Which of 10 crystals that contain oxygen has a Debye temperature of 427.9 K, within 10.0 K? We calculate the Debye temperature for one candidate at a time, with CHGNet 0.3.0 in the chgnet package. Earlier work gives us the volume per atom for all candidates. The table collects them.

```
candidate  structure  volume per atom (Å³)
MgCo2O3         P3m1                 12.27
Lu2O3            R-3                 14.44
Al2O3            R3m                  9.29
Sr4MnCuO6       C2/m                 15.24
WGeO5           Pmma                 11.39
CdCo2O3           Cm                 13.71
Li2TiTeO6       Pmm2                 12.00
La2AlRuO6     P4/mmm                 11.92
TiZn4SiO8      F-43m                 10.65
K4ZrCO6         Imm2                 18.56
```

The choice follows a trend from earlier results for crystals that contain oxygen: a larger volume per atom mostly comes with a lower Debye temperature.

First we calculate CdCo2O3. We get 254.7 K.

This is too low. So we pick a crystal with a smaller volume per atom: TiZn4SiO8, with 10.65 Å³. It gives 426.5 K.

This crystal meets the target. No further calculation is needed.